Search among 9 crystals that contain silicon for one with an effective electron mass of 0.491 mₑ, with a tolerance of 0.008 mₑ. The effective electron mass of each candidate is calculated in turn, with LDA in VASP. For the structures, a prior PBEsol relaxation was used.

Band gaps for each candidate, from earlier calculations:

```
candidate          band gap (eV)
HfZnSi2O7 (C2)               4.0
SiGe3O8 (C2/m)               2.3
MgZnSi2O6 (I222)             3.8
MgZn2CdSi2O8 (C2)            2.6
SiGeAs2O (Cc)                0.7
SiSnC2 (P6_3mc)              1.6
Si3GeSeN4O (P1)              3.5
Si2CO6 (C2)                  6.1
Mg2ZrSiO6 (Pmm2)             2.3
```

Earlier results for crystals that contain silicon show that those with a larger band gap mostly have a larger effective electron mass. This guides the choice among the candidates. First candidate: HfZnSi2O7, with an effective electron mass of 0.508 mₑ. Too high. Next is MgZnSi2O6, which has a smaller band gap (3.8 eV), giving 0.486 mₑ. That matches the target within tolerance, and the search ends with this crystal.